We search 11 films that contain aluminium for one whose ionisation energy equals 5.460 eV within 0.050 eV. Each candidate requires a calculation with PBE+D3, carried out in SIESTA. The calculations use structures that had previously been relaxed with PBE. Earlier calculations give the band gap for each candidate, as shown below.

```
candidate           crystal structure    film  band gap (eV)
Al2In3SbAs4(11-20)                R3m   4.3 Å           1.70
AlInCdO4(11-20)                   R3m   6.7 Å           1.22
Al2O3(10-11)                     R-3c   7.9 Å           3.56
Al2GaP3(100)                    I-4m2   5.8 Å           0.45
Al2AsP(010)                        Cm   6.0 Å           0.32
Al5As4P(11-20)                    R3m   6.0 Å           0.32
AlInO3(010)                        Cc  12.3 Å           2.03
AlInP2(11-20)                     R3m   4.0 Å           2.14
GaAlP2(010)                    Pmc2_1  13.4 Å           1.41
AlIn4As4P(11-20)                  R3m   4.3 Å           1.82
AlN(11-20)                   wurtzite   7.8 Å           2.78
```

Earlier results for films that contain aluminium show that those with a larger band gap mostly have a higher ionisation energy. This guides the choice of the next candidate.

The first candidate is Al2O3(10-11), and its ionisation energy comes out as 7.327 eV. Since the value lies above the target, Al2GaP3(100) follows, with its smaller band gap of 0.45 eV. It yields 5.383 eV. Too low. We move to a larger band gap and take AlInCdO4(11-20), whose band gap is 1.22 eV. The result is 5.983 eV. The search is therefore concluded without a crystal that meets the target of 5.460 eV. On the evidence collected and by the search rule, the band gap of the wanted crystal should lie between 0.45 eV and 1.22 eV. No candidate that has not yet been computed lies in this range. Of the crystals examined, Al2GaP3(100) came closest, with 5.383 eV.